BaNiO2 (Cmcm): gap between filled and empty levels against share of Ni replaced by Al

This search varies the share of Ni replaced by Al for BaNiO2 (Cmcm). The target is a gap between filled and empty levels of 1.14 eV, give or take 0.50 eV. The calculations use HSE06 in the unnamed plane-wave code. Calculations can be done for 0, 6.25, 12.5 and 25 % and for no other setting.

The first run, at 0 %, gives 2.82 eV. The first run sat at the edge of the available settings. Its value came out too high. All remaining candidates lie on one side, and 12.5 % is next. It yields 0.03 eV. A linear estimate from the last two runs points to about 7.5 %. We run at 6.25 %, the closest setting available. The result is 0.13 eV. The search ends without a match. Settings 0 % and 6.25 % are neighbours, and 1.14 eV falls between their results. Neither lies within the tolerance. Closest is 6.25 %, which gives 0.13 eV. Interpolating between the two results gives about 3.9 %.